Picking one of the crystals of space group R-3 by its effective hole mass

The task is to pick out, from 10 crystals of space group R-3, a crystal whose effective hole mass is 1.50 mₑ within 0.04 mₑ. Each candidate is calculated in turn with PBE+D3(BJ), using VASP. We already have the band gap of each candidate from earlier calculations. I have listed them here:

```
candidate,band gap (eV)
HfSn2S6,0.506
BiI3,2.358
ScCl3,3.644
PI3,1.941
CaAsTe3,0.810
SrSbSe3,1.254
CaSbSe3,1.196
AsI3,1.977
ZrHf2S6,0.778
MgSbSe3,0.849
```

For crystals of space group R-3, earlier results suggest that the band gap and the effective hole mass mostly rise together: a larger band gap tends to mean a larger effective hole mass. I chose the candidates with this in mind.

The first calculation, for SrSbSe3, gave 1.21 mₑ. The value is too low, so the next choice was AsI3, whose band gap is larger at 1.977 eV. It came out at 0.94 mₑ. Against the rule of thumb, AsI3 took the result further from the target. So the band gap is only part of the picture, and the search continues. Since the result is below the target, I moved to a larger band gap and took ScCl3 (3.644 eV), which gave 1.52 mₑ. Since that is close enough to 1.50 mₑ, this crystal is the one the search was meant to find, and the search ends after three runs.